At which biaxial strain in the (0001) plane does the density of TiMoN2 (P6_3/mmc) reach 7.303 g/cm³, within 0.020 g/cm³? We answer this with calculations using PBE in the unnamed code. The calculations can be done only at -3, -2, -1 and 0 %.

We start at -3 %. The result is 7.558 g/cm³. So far the result is too high. Since stretching a crystal usually lowers its density, we move to -1 %. The result is 7.316 g/cm³. This value is close enough to the target. No further runs are needed.